The task is to find, among 14 crystals that contain silver, the one with a bulk modulus of 143 GPa within 5 GPa. Calculations with PET-OMAD-S in UPET 0.3.1 treat the candidates one by one. Earlier calculations provide the volume per atom of every candidate. The table shows these values.

| candidate | structure | volume per atom (Å³) |
|---|---|---|
| Mg3Ag13 | P4mm | 16.84 |
| Zn2AlAgSe4 | I-42m | 23.21 |
| Cd2AgAu | Heusler | 18.15 |
| Lu4Ag2AuRu | R-3m | 20.45 |
| CaAgGe | P-62m | 20.69 |
| AgInTe2 | R-3m | 26.11 |
| KAgO | I4/mmm | 21.60 |
| Ta2Al5Ag | P4/mmm | 16.05 |
| Mg5Zn5AgAu | Pm | 17.57 |
| Ta2AgRu | I4/mmm | 15.99 |
| La4AlAgSn2 | C2/m | 27.11 |
| K2InAgCl6 | Fm-3m | 27.05 |
| Ag2HgSnTe3S | Cc | 30.45 |
| TiAg2WO6 | R3 | 11.42 |

Earlier results for crystals that contain silver show that those with a larger volume per atom mostly have a lower bulk modulus. This guides the choice of candidates. Starting with Cd2AgAu, the search obtains 100 GPa. The result falls short of the target. The search moves to a smaller volume per atom and takes TiAg2WO6 (11.42 Å³), which gives 145 GPa. This matches the target of 143 GPa, and the search ends after two runs.